The density of TaMo2C3 (P-6m2) as a function of strain along [0001] under uniaxial stress

The question for TaMo2C3 (P-6m2) is which strain along [0001] under uniaxial stress puts its density at 10.58 g/cm³, allowing 0.01 g/cm³ either way. We find out with PET-OMat-S calculations in UPET. Calculations were possible only at -1.6, -0.8, 0, +0.8 and +1.6 %.

At 0 %, the first calculation gives 10.50 g/cm³.

The value so far is too low. Since stretching a crystal usually lowers its density, the next setting should lie on the side that corrects this, so we try -1.6 %, which gives 10.58 g/cm³.

Since the result now agrees with the target within the tolerance, no further runs are needed.